## Finding the right minimum optical phonon frequency among crystals of space group Cm

We looked among 12 crystals of space group Cm for one whose minimum optical phonon frequency came to 23.57 cm⁻¹, within 2.00 cm⁻¹, calculating one candidate after another with MACE-MPA-0+D3(BJ) in MACE.

The table gives the mean atomic mass of each candidate, known in advance.

```
candidate   mean atomic mass (u)
Sb4AsTe4Br                115.23
MgCd2HgS4                  72.24
Hg5Te3Se2                 154.37
Ga5InP6                    54.11
W4Te3Se5                  126.08
Ga5InAs5P                  72.42
Mg2Zn3CdO6                 37.76
Al8Se7S                    50.04
ZrTiPb2O6                  64.95
Sn3Se5S                    87.01
BeSnS2                     47.96
Ga2TeSe                    86.50
```

This rule held for crystals of space group Cm in earlier results: those with a higher mean atomic mass mostly had a lower minimum optical phonon frequency. It shaped the order of the search.

MgCd2HgS4 was calculated first. Its minimum optical phonon frequency came to 27.26 cm⁻¹.

Too high, and the search moved to a higher mean atomic mass, choosing Ga5InAs5P (72.42 u), which gave 54.86 cm⁻¹.

Ga5InAs5P went against the rule of thumb and moved the result away from the target. Other factors besides the mean atomic mass were at work, and the search continued. With the result too high, the next pick was Sb4AsTe4Br, whose mean atomic mass was higher at 115.23 u. It gave 40.46 cm⁻¹.

That was too high, so the next candidate had a higher mean atomic mass: W4Te3Se5, with 126.08 u. It gave 21.73 cm⁻¹.

The match was close enough to 23.57 cm⁻¹, and the search among the crystals ended with this one.